The band gap of AlN (wurtzite) depends on the pressure. The aim is a value of 4.12 eV, within 0.02 eV. The runs use PBE in the unnamed plane-wave code. Calculations are available only at -2, -1, 0, 0.9, 2.1, 4.5, 9, 15, 22.5 and 30 GPa.

The starting point is 0.9 GPa. There the value is 4.08 eV.

The result is too low. A single run cannot show the direction. The next run is at 4.5 GPa, and it gives 4.22 eV.

By a straight line through the last two results, the target lies at about 1.93 GPa. Of the available settings, 2.1 GPa is nearest. It yields 4.13 eV.

The tolerance is met. The search took three runs in total.